Calculations with PBE, carried out in CP2K 2026.2, are used to find the biaxial strain in the (001) plane that brings the band gap of Ba2HfTiO6 (Pmm2) to 2.320 eV, within 0.006 eV. The crystal structures had been relaxed with PBEsol before these calculations. The data cover the settings -1, -0.5, 0, +0.5 and +1 % and no others.

The first run, at 0 %, gives 2.351 eV.
Too high, and with only one point the trend is unknown. A run at +0.5 % gives 2.322 eV.
With that, the result lies within the tolerance, and the search stops after two runs.